Among 15 crystals of space group Pmma, which one has a maximum zone-centre phonon frequency without LO shift of 870 cm⁻¹, within 30 cm⁻¹? We calculate the maximum zone-centre phonon frequency without LO shift one candidate at a time with MACE-MPA-0 in MACE 0.3.16.

To guide the choice, this is the mean atomic mass of every candidate, already known:

```
candidate  mean atomic mass (u)
InAg3O2                   78.40
CoMo                      77.44
RuMo                      98.51
SiSn                      73.40
YZrNO2                    45.23
InAu3O2                  122.95
YHfNO2                    62.68
CuRh                      83.23
Zr3HfSi4                  70.56
ReWO6                     58.26
Co3PdSiGe                 63.99
LaZrNO2                   55.23
NiMo                      77.32
InCu3O2                   56.24
TiIr                     120.04
```

Among earlier results for crystals of space group Pmma, those with a higher mean atomic mass mostly have a lower maximum zone-centre phonon frequency without LO shift, so that is what guides the choice here. Our first pick is InCu3O2. It comes out at 576 cm⁻¹. Since that is too low, YZrNO2, with a lower mean atomic mass of 45.23 u, is next. Result: 866 cm⁻¹. So this is the crystal we were looking for.